Question: which biaxial strain in the (11-20) plane brings the density of Al3Sb2As (P3m1) to 4.118 g/cm³, within 0.020 g/cm³? We use PBE calculations in VASP to find out. Only the settings -3, -1.5, 0, +1.5 and +3 % can be used for the runs.

The search starts at 0 %, with a result of 3.953 g/cm³. With -3 % we get 4.116 g/cm³. We chose this setting because the last value was too low and stretching a crystal usually lowers its density. The run at -3 % gives 4.116 g/cm³. This is within the tolerance, so the search ends after two runs.